Biaxial strain in the (0001) plane as a control on the density of GaBiO3 (R3c)

The aim is to find the biaxial strain in the (0001) plane at which GaBiO3 (R3c) attains a density of 9.28 g/cm³, to within 0.01 g/cm³. Calculations with PBEsol in VASP provide the answer. We restrict the runs to -2.25, -1.5, -0.75 and 0 %, and no intermediate settings are computed.

At 0 %, the first calculation yields 9.01 g/cm³.

The search now has a value that is too low. Because stretching a crystal usually lowers its density, it turns to -1.5 %, and this run produces 9.19 g/cm³.

Drawing a straight line through the two latest results puts the target near -2.25 %. At -2.25 %, the closest setting on offer, the result is 9.28 g/cm³.

With 9.28 g/cm³ at -2.25 %, the search reaches its target of 9.28 g/cm³ after three runs.